## Searching crystals that contain caesium for a target formation energy

This memo tracks a search through 10 crystals that contain caesium for a formation energy of −0.983 eV/atom, within 0.070 eV/atom. Each candidate is run separately with SevenNet-l3i5 in SevenNet 0.13.0. For each candidate, the mean nearest-neighbour distance from earlier calculations is listed below.

| candidate | structure | mean nearest-neighbour distance (Å) |
|---|---|---|
| Cs3IO | P6_3/mmc | 3.1074 |
| Cs2O | R-3m | 2.8983 |
| Cs2CuPBr6 | P4/mmm | 2.8393 |
| CsAuI3 | I4/mmm | 2.9955 |
| Cs3K2AgSb2 | R-3m | 3.3962 |
| CsRbSnCl6 | F-43m | 2.7568 |
| CsRbClF | P4mm | 2.9599 |
| CsAlSiO4 | Pna2_1 | 1.8646 |
| CsSnF3 | cubic perovskite | 2.5917 |
| Cs4PtRuF12 | P-3m1 | 2.2417 |

Earlier work on crystals that contain caesium gives a useful rule of thumb: larger mean nearest-neighbour distance, mostly higher formation energy. That is what steers the next pick.

Our first run is on CsAlSiO4, which gives −2.801 eV/atom. That is too low, so we move to a crystal with a larger mean nearest-neighbour distance: Cs2O, at 2.8983 Å. It gives −0.992 eV/atom. This is the crystal we were looking for, so the search stops after two runs.